This search varies the strain along [001] under uniaxial stress for C (diamond). The target is a minimum direct gap of 6.58 eV, give or take 0.03 eV. The calculations use HSE06@PBE in GPAW 26.7.0. Before these calculations, the structures had been relaxed with PBEsol. Runs are possible only at -3, -2, -1 and 0 %.

A run at 0 % comes first. It gives 6.94 eV. The first run at an extreme setting gave a value that was too high. This leaves settings on one side only. We therefore try -1 %. The result is 6.75 eV. By a linear estimate, the target lies at about -1.9 %. The next run is at -2 %, the nearest available setting. It yields 6.56 eV. The tolerance is met, so the search ends. It took three runs in total.

Here are the runs described above, listed in the order made.

| strain (%) | minimum direct gap (eV) |
|---|---|
| 0 | 6.94 |
| -1 | 6.75 |
| -2 | 6.56 |